The question here is at which pressure the lattice parameter a of Ge4Se3S (Pmm2) reaches 3.9510 Å, within 0.0060 Å. Calculations with rev-vdW-DF2 in VASP 6.6.1 answer it. Keep in mind that we can only run the calculations at 0, 1.5, 3, 4.5 and 6 GPa, so the answer has to be one of those settings.

I started at 0 GPa, which gives 3.9802 Å. The current result is too high, and pressure usually shortens the lattice parameters. Putting those two together, the next setting to try was 3 GPa. It gave 3.9223 Å. If the value changed linearly, the target would be reached near 1.5 GPa. So the next run is at 1.5 GPa, the nearest setting available, giving 3.9481 Å. Since this is within the tolerance, the search is finished, with three runs in total.